Calculations with PET-OMAD-S (UPET 0.3.1) were run on one candidate after the other to find which of 9 crystals of space group Ccce has a lattice parameter a of 6.34 Å, with a tolerance of 0.05 Å.

The table that follows gives the mean atomic mass of each candidate, known in advance.

```
candidate  mean atomic mass (u)
La2WO6                    61.96
ZnPb4                    178.84
Al4Pt                     60.60
AuBi4                    206.58
In4Au                    131.25
PtPb4                    204.78
CuSi4                     35.18
PtSi4                     61.48
PdSi4                     43.75
```

Since, for crystals of space group Ccce, a higher mean atomic mass has mostly been found together with a larger lattice parameter a, this trend served as a guide for the choice. For PtSi4, the first candidate, the result is 5.55 Å. Since the value falls short, a candidate with a higher mean atomic mass comes next. That is In4Au (131.25 u), which gives 6.34 Å. This crystal is therefore the one sought, and the search ends here.